## Searching crystals of three elements for a wanted minimum direct gap

Using Quantum ESPRESSO with WC, candidates from 11 crystals of three elements are calculated one by one until the minimum direct gap matches 4.0 eV within 0.1 eV. The table below lists the formation energy of every candidate, taken from earlier calculations.

| candidate | structure | formation energy (eV/atom) |
|---|---|---|
| ScAlP2 | P3m1 | -0.71 |
| CsK2Bi | Heusler | -0.40 |
| GaAlP2 | P3m1 | -0.49 |
| Zn3TeS2 | P3m1 | -0.63 |
| LiTeH | Pmc2_1 | -0.38 |
| BaTiO3 | cubic perovskite | -3.21 |
| CsK2P | Heusler | -0.20 |
| Al2MoO6 | P4_2/mnm | -2.55 |
| LiHS | Pmc2_1 | -0.79 |
| ScAlO3 | R-3c | -3.27 |
| ScNbO4 | P-4m2 | -3.04 |

The choice is guided by earlier results for crystals of three elements, where a smaller minimum direct gap is mostly found together with a higher formation energy.

The first candidate is ScNbO4, with a minimum direct gap of 2.2 eV. Too low. A lower formation energy is needed, so ScAlO3 (-3.27 eV/atom) is next, giving 4.0 eV. Since the result lies within the tolerance, the search is over and this crystal is the one sought.